For WSi2 (I4/mmm), the thickness of a film with (110) faces is varied until the density of states near the Fermi level comes to 0.481 states/eV per atom within 0.005 states/eV per atom. Runs use Quantum ESPRESSO with PBE. Structure relaxation was done separately, with PBEsol. Runs are possible only at 6.8, 9.1, 11.3 and 13.6 Å.

A first run at 11.3 Å yields 0.467 states/eV per atom. The value is too low. With only one run the direction is unknown, so the next run probes 13.6 Å and gives 0.439 states/eV per atom. The last step moved away from the target, so 9.1 Å, in the opposite direction, is tried next. It gives 0.479 states/eV per atom. The result lies within the tolerance of the target, and the search stops after three runs.